The question is at which pressure the density of Si3N4 (I-43d) reaches 3.561 g/cm³, within 0.010 g/cm³. Calculations with PBEsol in Quantum ESPRESSO answer it. No runs can be made at settings other than 0, 4, 8, 12 and 16 GPa.

Run 1: 0 GPa. Result: 3.461 g/cm³. The current value is too low. It is known that pressure raises the density. The next setting is chosen on that basis. The run uses 4 GPa. It gives 3.512 g/cm³. The last two results define a straight line. It meets the target near 7.8 GPa. The next run is at 8 GPa, the nearest available setting, and gives 3.563 g/cm³. This lies within the tolerance. The search ends after three runs.